## Adjusting strain along [1-100] under uniaxial stress to reach a given volume per atom in B2PN (P3m1)

This search finds the strain along [1-100] under uniaxial stress for which B2PN (P3m1) reaches a volume per atom of 9.106 Å³, with a tolerance of 0.004 Å³. Runs use MACE-MPA-0 in MACE. Runs are possible only at -1, -0.5, 0, +0.5 and +1 %.

At 0 %, the result is 9.065 Å³.

The current value is too low, and stretching a crystal usually gives it more volume. The search therefore moves to +0.5 %. The result there is 9.086 Å³.

A straight-line estimate gives about +0.98 %. The nearest setting, +1 %, yields 9.107 Å³.

The target is met within the tolerance, which ends the search.